**Finding the strain along [111] under uniaxial stress that gives AlP (zinc blende) a chosen volume per atom**

This section searches for the strain along [111] under uniaxial stress that gives AlP (zinc blende) a volume per atom of 20.319 Å³, within 0.020 Å³, using PBEsol in Quantum ESPRESSO. Calculations are available only at the following settings: -1, 0, +1 and +2 %.

The search begins with a run at 0 %, which gives 20.447 Å³.

The current value is too high. Since stretching a crystal usually gives it more volume, the next setting has to lie on the side that corrects this, which is -1 %. It gives 20.332 Å³.

The result is within the tolerance, which ends the search.